The question addressed by these PBE calculations in VASP is at which biaxial strain in the (10-10) plane the density of Ga4PN3 (P3m1) equals 5.631 g/cm³, within a tolerance of 0.020 g/cm³. Only the settings -4.5, -3, -1.5 and 0 % were available for the runs.

We start at 0 %, where the calculation yields 5.299 g/cm³. At this point the result is too low. It is known that stretching a crystal usually lowers its density. This points the search toward −1.5 %, where the value is 5.407 g/cm³.

From the last two runs, a linear estimate puts the target at about −4.6 %. The closest setting available is −4.5 %, and there the result is 5.627 g/cm³. Since this falls within the tolerance, the search is finished.

The table below lists all runs described above, in the order in which they were made.

| strain (%) | density (g/cm³) |
|---|---|
| 0 | 5.299 |
| −1.5 | 5.407 |
| −4.5 | 5.627 |